Runs with PBE in CP2K 2026.2 search for the biaxial strain in the (11-20) plane that brings the density of ZnHgSe2 (R3m) to 6.35 g/cm³, within 0.01 g/cm³. The available settings are 0, +0.8, +1.6 and +2.4 %, and nothing in between can be run.

Starting at 0 % yields 6.48 g/cm³. So far the result is too high, and stretching a crystal usually lowers its density. That points to +0.8 %, which gives 6.43 g/cm³.

From the last two runs, a linear estimate gives roughly +2.08 %. +2.4 % is the nearest setting on offer, and it yields 6.31 g/cm³. A straight line through the last two runs reaches the target near +1.87 %. The nearest available setting is +1.6 %, which gives 6.37 g/cm³. The search ends without a match. Between the neighbouring settings +1.6 % and +2.4 % the target of 6.35 g/cm³ is crossed, yet both results miss the tolerance. +1.6 % comes closest, at 6.37 g/cm³. Linear interpolation puts the target near +1.87 %.